In this part we want to find the pressure at which the volume per atom of B2PN (P-6m2) reaches 12.4 Å³, within 0.1 Å³. To answer this we ran calculations with r2SCAN+D3(BJ) in GPAW. The runs were limited to 0, 1, 2 and 4 GPa, so no other settings were available to us.

The first run, at 0 GPa, gives 13.2 Å³.

So far the value is too high. We know that pressure lowers the volume per atom, so the next step was 2 GPa, which gave 12.4 Å³.

We stopped here, since this result is within the tolerance. In total the search took two runs.